Searching films with (110) faces for a chosen electron affinity

The aim is to find, among 14 films with (110) faces, a crystal with an electron affinity of 2.489 eV, allowing 0.070 eV. Calculations with HSE06@PBE in GPAW are done for one candidate after another. Structural relaxation had been carried out beforehand with r2SCAN, and these structures were used without change. The band gap of every candidate is already known from earlier calculations and is collected below.

\begin{tabular}{lrrr}
\hline
candidate & crystal structure & film & band gap (eV) \\
\hline
Ba2YNbO6(110) & Fm-3m & 12.0 Å & 3.91 \\
CdSe(110) & zinc blende & 8.8 Å & 2.11 \\
Sr2HfSiO6(110) & Fm-3m & 8.2 Å & 2.77 \\
CaC2(110) & I4/mmm & 16.2 Å & 2.72 \\
CdSnP2(110) & I-42d & 4.2 Å & 2.03 \\
GaP(110) & zinc blende & 17.5 Å & 1.75 \\
Na2Se(110) & antifluorite & 14.5 Å & 2.85 \\
SnS2(110) & I-42d & 7.8 Å & 2.73 \\
BeS(110) & zinc blende & 15.5 Å & 3.79 \\
MgSnAs2(110) & I-42d & 4.3 Å & 1.94 \\
SiGe2Sn(110) & I-42d & 4.2 Å, H-capped & 2.56 \\
SiGe(110) & zinc blende & 4.0 Å, H-capped & 2.93 \\
CdS(110) & zinc blende & 10.3 Å & 2.42 \\
AlN(110) & zinc blende & 4.6 Å & 2.86 \\
\hline
\end{tabular}

Within films with (110) faces, earlier results link a larger band gap to a smaller electron affinity in most cases, which offers a guide for the search. A first calculation on AlN(110) yields 3.196 eV. Since the value is too high, we move to a crystal with a larger band gap, namely BeS(110) at 3.79 eV. Its result is 3.291 eV. Contrary to the expected tendency, BeS(110) lies further from the target. The band gap alone does not decide the outcome, and we continue. As the value is too high, the next candidate should have a larger band gap. For Ba2YNbO6(110), with 3.91 eV, the calculation gives 2.467 eV. Since this result falls within the tolerance, this is the crystal that was sought, found after three runs.